### Isotropic strain required for a target energy above the undeformed crystal in SiO2 (rutile)

To find at which isotropic strain the energy above the undeformed crystal of SiO2 (rutile) comes to 10 meV/atom, within 3 meV/atom, we ran calculations with LDA in the unnamed plane-wave code. The available settings are limited to -3, -2.4, -1.2 and -0.6 %, and no runs are possible between or beyond them.

The search begins at -3 %. The result is 68 meV/atom.

With the result too high, the choice of the next setting follows from the fact that the energy rises as the crystal is deformed further. Running -1.2 % gives 10 meV/atom. That is within the accepted range of the target, so the search finishes here.